The formation energy of 9 crystals of space group P6_322 that contain nitrogen is computed candidate by candidate at the PBEsol level in VASP until a value of −0.7995 eV/atom within 0.0400 eV/atom is obtained. Earlier calculations provide the mean nearest-neighbour distance of every candidate, and these values are collected below.

```
candidate	mean nearest-neighbour distance (Å)
Hf3CN2	2.268
Mo3N	2.065
W3N	2.085
Pt3N	2.114
Ni3N	1.859
Zr3N	2.246
Nb3C2N	2.211
Nb3CN2	2.200
Ti3N	2.053
```

In previous results for crystals of space group P6_322 that contain nitrogen, the mean nearest-neighbour distance and the formation energy tend to move in opposite directions, so a larger mean nearest-neighbour distance is taken to indicate a lower formation energy when candidates are selected. A value of 0.6490 eV/atom is obtained for Pt3N, the first candidate. A larger mean nearest-neighbour distance is sought next because the value is too high, and Hf3CN2, with a mean nearest-neighbour distance of 2.268 Å, gives −1.5805 eV/atom. A straight line through the last two results places the target at a mean nearest-neighbour distance of about 2.214 Å. Of the remaining candidates, Nb3C2N (2.211 Å) lies closest and gives −0.8266 eV/atom. With this value, the target of −0.7995 eV/atom is reached, and this crystal was taken as the answer after three runs.